### Ionisation energy across films that contain zirconium: searching for a target value

We have 9 films that contain zirconium and want the one whose ionisation energy is 7.6 eV, give or take 0.1 eV. Each candidate is calculated separately with PBE in Quantum ESPRESSO.

The band gap of every candidate is available from previous calculations, listed below.

| candidate | crystal structure | film | band gap (eV) |
|---|---|---|---|
| CaZrBi2(11-20) | R-3m | 4.3 Å | 0.6 |
| BaCaZr2O6(100) | Imm2 | 8.9 Å | 3.5 |
| BaSrZr2O6(100) | I-42m | 11.8 Å | 3.5 |
| SrZrO3(001) | Pnma | 11.7 Å | 3.8 |
| ZrO2(100) | P4_2/mnm | 4.9 Å | 4.3 |
| MgZrO3(11-20) | R3c | 8.0 Å | 3.7 |
| Zr2NiPtSn2(11-20) | R3m | 4.4 Å | 0.3 |
| CaZrSb2(11-20) | R-3m | 4.2 Å | 0.9 |
| BaZrS3(100) | Pnma | 10.8 Å | 1.0 |

Looking at earlier results for films that contain zirconium, the ones with a larger band gap mostly show a higher ionisation energy, so the band gap serves as a guide in the choice.

For MgZrO3(11-20), the first one tried, the ionisation energy is 6.6 eV. The result is below the target, so I moved to a crystal with a larger band gap, namely ZrO2(100) (4.3 eV). That gives 7.6 eV. With 7.6 eV, ZrO2(100) is close enough to 7.6 eV. The search needed two runs.